At which pressure does the minimum direct gap of InSe (P6_3/mmc) reach 0.193 eV, within 0.007 eV? To answer this, we ran LDA calculations in Elk. These calculations start from structures that were relaxed with PBE+D3(BJ) beforehand. Runs exist for 0, 0.5, 1, 1.5 and 2 GPa and for no other settings.

The search begins at 0 GPa, with a result of 0.172 eV. At the end of the range, the first run gave a value that is too low. That leaves settings on one side only. Next is 0.5 GPa, which gives 0.197 eV. This is close enough to the target of 0.193 eV, and the search ends after two runs. By interpolation between runs, the setting for exactly 0.193 eV is about 0.420 GPa.